Calculations with PET-OMAD-S in UPET were made to find at which share of Ba replaced by Sr the lattice parameter a of Ba (bcc) would come to 4.6742 Å, with a tolerance of 0.0100 Å. No settings other than 0, 25, 50, 75 and 100 % could be used for the runs.

The search began at 0 %, where the value came out at 4.8812 Å. The first run used the extreme setting at one end of the available range, and its value was already too high. Only settings on one side of it could therefore bring the value down, and the next run used 50 %, which gave 4.8006 Å. The value had moved the right way but not far enough. The next run was made further along, at 75 %, and gave 4.7302 Å. The last two runs, joined by a straight line, pointed to about 95 %. The next run was therefore made at 100 %, the nearest setting available, and gave 4.6741 Å. Since the value was within the tolerance, the search concluded, having required four runs in all.

The following table gathers all the runs in the order in which they were made.

| share replaced (%) | a (Å) |
|---|---|
| 0 | 4.8812 |
| 50 | 4.8006 |
| 75 | 4.7302 |
| 100 | 4.6741 |